# Setting the mean nearest-neighbour distance of ZnHgSeS (P3m1) with the biaxial strain in the (10-10) plane: a worked example

In this example we search for a value of the biaxial strain in the (10-10) plane. At that value, the mean nearest-neighbour distance of ZnHgSeS (P3m1) should be 2.4078 Å, give or take 0.0020 Å. We use HSE06 in VASP for every run. Only the following settings can be chosen for a run: -4.5, -3, -1.5 and 0 %.

Let us start with -4.5 %. The result is 2.3950 Å. The current value is too low. Here the physics helps, since stretching a crystal usually moves its atoms apart. The next setting is therefore -1.5 %. It gives 2.4194 Å.

From the last two runs, a linear estimate gives about -2.9 %. The nearest available setting is -3 %. It yields 2.4066 Å. This is within the tolerance. So the search stops here.

The table below lists every run described above, in the order in which it was made.

```
strain (%)  mean nearest-neighbour distance (Å)
-4.5                                     2.3950
-1.5                                     2.4194
-3                                       2.4066
```